**Finding the pressure that sets the lattice parameter c of MoS2 (P6_3/mmc)**

Here the pressure is varied until the lattice parameter c of MoS2 (P6_3/mmc) lies within 0.030 Å of 11.975 Å. Every run uses LDA and the program CP2K. Only the settings 0, 2, 4 and 8 GPa can be computed. Intermediate values are not available.

The opening run is made at 2 GPa, and it returns 11.722 Å.

Our value is too low at this stage. Since pressure usually shortens the lattice parameters, the next setting to try is 0 GPa, and it gives 11.965 Å.

That result is close enough to the target of 11.975 Å, and the search ends after two runs.